Reaching a set formation energy in MgZn4O5 (Cm) by adjusting the share of Zn replaced by Cd

At which share of Zn replaced by Cd does the formation energy of MgZn4O5 (Cm) come to −1.60 eV/atom, within 0.02 eV/atom? Calculations with PBEsol in GPAW 26.7.0 answer this. At present, the runs are limited to 0, 25, 50, 75 and 100 %.

First, at 50 %: −1.50 eV/atom. At this point the value is too high. To find out which way to go, a run at 75 % is added, and it gives −1.41 eV/atom. The last two runs, joined by a straight line, point to about 22 %. The nearest setting available is 25 %, and it gives −1.59 eV/atom. With the target of −1.60 eV/atom met within the tolerance, the search ends.